The task is to find the biaxial strain in the (001) plane at which the in-plane stress of NiPd2PtSi4 (Pm) reaches 1.458 GPa, within 0.300 GPa. MACE-MPA-0 calculations in MACE 0.3.16 provide the answer. The setup permits calculations at -1.5, -0.75, +0.75 and +1.5 % and at no other settings.

The first run, at -1.5 %, gives -3.533 GPa.
The current result is too low, and more stretching needs more tensile stress. The search therefore tries -0.75 % next and obtains -1.706 GPa.
A linear estimate from the last two results points to roughly +0.55 %, so the next run goes to +0.75 %, the closest available setting, and returns 1.586 GPa.
The result lies within the tolerance, which ends the search after three runs.